The aim is to find which of 11 films with (110) faces has an electron affinity of 2.49 eV, within 0.10 eV. The electron affinity is calculated for one candidate at a time with LDA in SIESTA. For each candidate, the band gap has been determined in earlier calculations:

```
candidate     crystal structure                     film  band gap (eV)
CsK2I3(110)                   –   10 Å, K at the surface          2.822
HfSiO4(110)            I4_1/amd                    4.7 Å          4.013
SnC(110)            zinc blende          5.3 Å, H-capped          2.282
CaTe(110)             rock salt                   15.6 Å          1.305
InCuSe2(110)              I-42d                    8.2 Å          0.727
InAs(110)           zinc blende                   10.9 Å          0.664
CuBr(110)           zinc blende                    6.1 Å          1.179
SrSe(110)             rock salt                   19.7 Å          1.820
GeSnSe2(110)             Cmc2_1                    4.2 Å          1.510
HgSe(110)           zinc blende                   17.4 Å          0.227
AgBr(110)                     –  14 Å, Ag at the surface          0.578
```

Previous results for films with (110) faces show band gap and electron affinity varying in opposite directions in most cases, those with a larger band gap having a smaller electron affinity. This was used to direct the search.

The first candidate is AgBr(110), with a calculated electron affinity of 4.69 eV.

Since the result is too high, CsK2I3(110) is chosen next for its larger band gap of 2.822 eV. Its calculated value is 2.27 eV.

By a straight line through the last two points, the target corresponds to a band gap of about 2.618 eV. SnC(110), with 2.282 eV, is the closest of the remaining crystals and gives 2.52 eV.

As the result lies within the tolerance, the search ended with this crystal.